The question addressed was which of 10 crystals of space group Pmn2_1 attains a lattice parameter a of 3.0187 Å, within 0.0500 Å. The lattice parameter a was calculated successively for single candidates, using GFN1-xTB with tblite 0.8.0.

The following table lists the candidates together with their known mean atomic mass.

| candidate | mean atomic mass (u) |
|---|---|
| AlInP2 | 51 |
| Al2AsP | 40 |
| B2AsN | 28 |
| AlInAsP | 62 |
| Ga2AsP | 61 |
| Si2Ge3Sn | 65 |
| In2AsP | 84 |
| W2Se3S | 106 |
| B2PN | 17 |
| Ge7Sn | 78 |

In earlier results for crystals of space group Pmn2_1, candidates with a higher mean atomic mass mostly showed a larger lattice parameter a as well. The search is directed accordingly.

1. Si2Ge3Sn was calculated first, yielding a lattice parameter a of 4.1403 Å.
2. The value exceeds the target. Accordingly, B2PN, whose mean atomic mass is lower at 17 u, was calculated next and yielded 2.9039 Å.
3. A linear estimate from the last two results indicated a mean atomic mass of about 21 u. The nearest remaining candidate, B2AsN (28 u), yielded 3.0006 Å.

This crystal meets the tolerance and is recorded as the result of the search, which required three runs.